Dependence of the electronic permittivity of PbTiO3 (P4mm) on pressure

The pressure is varied until the calculated electronic permittivity of PbTiO3 (P4mm) comes within 0.100 of 7.117. All runs use PBE in VASP 6.6.1. The admissible settings for a run are limited to 0, 4, 8 and 16 GPa.

A first calculation at 0 GPa gives a value of 6.149. The value from the first run was too low, and that run already used an extreme setting. So the search can only go one way. 4 GPa comes next and gives 7.136. This result lies within the tolerance, and the search ended.